### Search over pressure for a target volume per atom in CoNi2Pd3Si3 (I-4m2)

This record follows a search for the pressure that brings the volume per atom of CoNi2Pd3Si3 (I-4m2) to 13.4 Å³, within 0.1 Å³. All runs used r2SCAN in VASP 6.6.1. Results can be looked up for the settings 0, 3, 6 and 12 GPa, but not for any intermediate setting.

A first calculation at 3 GPa yields 14.0 Å³.

We know that pressure lowers the volume per atom. With the value too high, the next run uses 12 GPa and gives 13.4 Å³.

That is close enough to the target of 13.4 Å³, and the search ends after two runs.